The task is to determine the pressure that brings the lattice parameter a of ZnGeN2 (P-6m2) to 3.2201 Å ± 0.0040 Å, by calculations with PBE+D3(BJ) in Quantum ESPRESSO. Runs can be performed at 0, 4, 8 and 12 GPa and at no other settings.

The search begins at 0 GPa, which gives 3.2512 Å. It is established that pressure usually shortens the lattice parameters. With the value so far too high, the search continues at 8 GPa. The result is 3.2079 Å. The last two runs, joined by a straight line, meet the target near 5.7 GPa. Of the available settings, 4 GPa is closest. It gives 3.2281 Å. The search ends without a match. Settings 4 GPa and 8 GPa are neighbours, and their results bracket the target of 3.2201 Å. Neither is within the tolerance. The nearest result is 3.2281 Å, from 4 GPa. Linear interpolation places the target at about 5.6 GPa.